The volume per atom of Ca3SnO (Pm-3m) as a function of share of Sn replaced by Si, with a search for a target value

At which share of Sn replaced by Si does the volume per atom of Ca3SnO (Pm-3m) reach 21.4 Å³, within 0.1 Å³? I answer this with PBEsol calculations in VASP 6.6.1. My calculations cover 0, 25, 50, 75 and 100 % and nothing else.

I start at 0 %, which gives 21.8 Å³. At the extreme setting used first, the computed value is too high. The remaining settings lie on a single side, and 50 % is taken next. It gives 21.0 Å³. A linear estimate gives about 25 %. The nearest setting to that is 25 %, where the result is 21.4 Å³. That is close enough to the target of 21.4 Å³, and the search ends here.